### Finding the share of Te replaced by Se that gives ZrTe (NiAs type) a target lattice parameter a

The target is a lattice parameter a of 3.565 Å (within 0.020 Å) for ZrTe (NiAs type). Calculations with HISS+SOC in the unnamed code locate the required share of Te replaced by Se. We considered exclusively the values 0, 33.3, 50, 83.3 and 100 %.

Starting from 0 %, the result is 3.711 Å. Starting from the outermost setting produced a result that was too high. This leaves one side of the range, and 50 % is tried next, giving 3.615 Å. Linear estimation from the last two points suggests about 76 %, so 83.3 % is run next, yielding 3.532 Å. No setting meets the tolerance. The target of 3.565 Å lies between the results for the neighbouring settings 50 % and 83.3 %, yet neither is close enough. The closest is 83.3 %, with 3.532 Å. A straight line between the two results reaches the target at about 70 %.